The effective electron mass of crystals that contain antimony: a targeted search

The aim is to find, among 9 crystals that contain antimony, a crystal whose effective electron mass is 0.292 mₑ to within 0.030 mₑ. Candidates were calculated one after another using RPBE in GPAW. Before these calculations, all structures were relaxed with PBEsol.

The band gap of each candidate is known from earlier calculations and is listed in the table below.

\begin{tabular}{lrr}
\hline
candidate & structure & band gap (eV) \\
\hline
Al5Ga2InSb2As6 & Pm & 0.729 \\
ScGaSb2 & P3m1 & 0.528 \\
NaSbF6 & Fm-3m & 4.894 \\
Al3InSb2As2 & Pm & 0.748 \\
Sr2GaSbO6 & Fm-3m & 1.189 \\
LiSbS2 & R-3m & 0.995 \\
Al6Sb5As & Pm & 0.825 \\
TaSbO5 & Amm2 & 1.384 \\
InAlSb2 & P3m1 & 0.575 \\
\hline
\end{tabular}

The selection is guided by earlier results for crystals that contain antimony: in these, a larger band gap mostly goes with a larger effective electron mass.

The search begins with Al3InSb2As2, which gives 0.138 mₑ. To raise the result, a candidate with a larger band gap is needed. TaSbO5, at 1.384 eV, gives 0.482 mₑ. The last two results define a straight line. It reaches the target at a band gap of about 1.033 eV. Among those left, LiSbS2 is closest, at 0.995 eV, and gives 0.287 mₑ. Since the value is within the tolerance, this crystal is identified as the one sought, and no further candidates need to be examined.